This section describes a search among 14 crystals of three elements for a band gap of 4.78 eV, within a tolerance of 0.10 eV. Each candidate was calculated in turn with SCAN0 as implemented in VASP 6.6.1. The geometries entering these calculations come from a prior relaxation with HSE06. The table below lists the mean atomic mass of each candidate, which is already known.

| candidate | mean atomic mass (u) |
|---|---|
| GaCuS2 (I-42d) | 49 |
| Zn3HgSe4 (Cm) | 89 |
| ZrSnS4 (P-4m2) | 56 |
| KGaS2 (I-42d) | 43 |
| NiPbO2 (Cmcm) | 74 |
| AlAgS2 (I-42d) | 50 |
| BaNiO2 (Cmcm) | 57 |
| NaGaS2 (I-42d) | 39 |
| MgZn3Se4 (Cm) | 67 |
| Ag2GeS3 (Cmc2_1) | 64 |
| LuYN2 (P-3m1) | 73 |
| Zn3CdSe4 (Cm) | 78 |
| GaAuS2 (I-42d) | 83 |
| AgGaS2 (I-42d) | 60 |

In earlier results for crystals of three elements, the mean atomic mass and the band gap mostly move in opposite directions, so that a higher mean atomic mass goes with a smaller band gap. We use this to pick candidates. The first candidate is LuYN2, whose band gap comes out as 1.91 eV. Since the result is too low, we moved to a lower mean atomic mass and calculated NaGaS2 (39 u), obtaining 4.78 eV. This crystal satisfies the target of 4.78 eV, which ends the search.